Our question is this: which biaxial strain in its plane brings the band gap of W2TeSe3 (single layer) to 1.26 eV, to within 0.02 eV? To find out, we run calculations with RPBE in Quantum ESPRESSO 7.5. Before these calculations, the crystal structures had been relaxed with a different method, PBE. The available settings are 0, +0.8, +1.6 and +3.2 %, and runs can only be done at these values.

Our first run is at 0 %. It gives 1.41 eV.

Here is what we know so far: the first run used the end of the range, and its value is too high. The remaining settings all lie on one side of it. Trying +1.6 % next, we get 1.25 eV.

This result is within the tolerance, and we are done after two runs.

Between the runs, the value should pass 1.26 eV at about +1.500 %, if we interpolate.